## A target band gap among crystals of space group R3m

So here's the problem: of 14 crystals of space group R3m, which one has a band gap of 2.1 eV, to within 0.1 eV? We'll compute the band gap one candidate at a time, with HSE03 in VASP 6.6.1. One thing to keep in mind: the structures were relaxed beforehand with a different method, PBE. We start with the mean atomic mass, which is known for all of them.

| candidate | mean atomic mass (u) |
|---|---|
| Al5As2P3 | 38 |
| AlIn3N4 | 53 |
| HgPbTe2 | 166 |
| Hf4SeS7 | 85 |
| Al5As4P | 47 |
| ZnCdTe2 | 108 |
| BaSrTi2O6 | 42 |
| CdHgTeSe | 130 |
| Al2Ga3P5 | 42 |
| CdZnS2 | 60 |
| BeSiAs2 | 47 |
| Si3Ge | 39 |
| LiCuHBr | 38 |
| In2AsP | 84 |

We can lean on what is known for crystals of space group R3m. There, those with a higher mean atomic mass have mostly shown a smaller band gap, and this guides the choice.

1. We start with LiCuHBr, and its band gap comes out at 3.5 eV.
2. We're over the target, so the next candidate should have a higher mean atomic mass. Hf4SeS7 has 85 u, and it comes out at 1.1 eV.
3. The linear estimate says a mean atomic mass of about 65 u. The best match left is CdZnS2, with 60 u, and it comes out at 2.2 eV.

This result falls within the tolerance, which makes this crystal the one being looked for.